Searching crystals of space group P-42_1m for a wanted band gap

We have 10 crystals of space group P-42_1m. We want one with a band gap of 0.87 eV, give or take 0.10 eV. Each candidate is calculated in turn with PBE in GPAW 26.7.0. Before these calculations, all structures had been relaxed with PBEsol.

The candidates and their known mean atomic mass:

```
candidate     mean atomic mass (u)
Y2Si3N4O3                       31
Zn2Cd2TeSeS2                    78
SiGeO4                          27
WO3                             58
TiAg4Se2S2                      78
SnSiO4                          35
WMoO4                           57
HfAg4Se2S2                      92
IrWO4                           73
YAgTe2                         113
```

Earlier results on crystals of space group P-42_1m help here. Where the mean atomic mass is higher, the band gap is mostly smaller. The next candidate is chosen on this basis. First candidate: SiGeO4, with a band gap of 2.77 eV. We are above the target. We pick a crystal with a higher mean atomic mass. That is Zn2Cd2TeSeS2, with 78 u, and it gives 0.90 eV. This is the crystal we wanted. No further candidates are needed.